# Choosing the strain along [111] under uniaxial stress that gives TiH2 (fluorite) a target volume per atom

This search seeks the strain along [111] under uniaxial stress for which the volume per atom of TiH2 (fluorite) equals 7.251 Å³ within 0.005 Å³. All runs are PET-MAD-S 1.6 calculations in UPET. Only the settings -2.4, -1.2, 0, +1.2 and +2.4 % are available for calculation.

Run 1 is at 0 % and gives 7.222 Å³. The search has so far given a value that is too low. We used the fact that stretching a crystal usually gives it more volume to choose the next setting. That setting is +2.4 %. The result is 7.279 Å³. From a straight line through the last two results, the target lies at about +1.2 %. The next run is at +1.2 % and gives 7.250 Å³. The target is met within the tolerance. The search ends with this run.